Picking a candidate from crystals that contain nitrogen by minimum direct gap

This memo tracks a search through 13 crystals that contain nitrogen for a minimum direct gap of 2.1 eV, within 0.1 eV. Each candidate is run separately with PBE in GPAW 26.7.0.

The mean nearest-neighbour distance for each candidate is already known from earlier calculations:

\begin{tabular}{lrr}
\hline
candidate & structure & mean nearest-neighbour distance (Å) \\
\hline
Ge3N2O3 & Cmc2\_1 & 1.8902 \\
Al2GaPN2 & Cm & 2.0025 \\
Zr3Si3N8 & P-6 & 1.8447 \\
ScAlN2 & Pna2\_1 & 1.9491 \\
InAlN2 & Pmc2\_1 & 1.9747 \\
Al2InN3 & Cm & 1.9469 \\
YAl2GaN4 & Cm & 1.9582 \\
InAlN2 & R3m & 1.9672 \\
Hf3N4 & I-43d & 2.0669 \\
ScAl2GaN4 & P-42m & 1.9572 \\
Sc3InN4 & P4/mmm & 2.2405 \\
Si3N4 & P31c & 1.7452 \\
Zr3Sn3N8 & Imm2 & 2.1281 \\
\hline
\end{tabular}

For crystals that contain nitrogen, earlier results point to a trend: as the mean nearest-neighbour distance goes up, the minimum direct gap mostly goes down. So a larger mean nearest-neighbour distance suggests a smaller minimum direct gap, and we pick accordingly. Starting with Ge3N2O3, we get a minimum direct gap of 0.9 eV. That is too low, so we move to a crystal with a smaller mean nearest-neighbour distance: Si3N4, at 1.7452 Å. It gives 4.7 eV. The straight line through the two most recent results hits the target at about 1.8444 Å in mean nearest-neighbour distance. Nearest remaining is Zr3Si3N8, at 1.8447 Å, giving 2.1 eV. That matches the target of 2.1 eV, and the search ends with this crystal.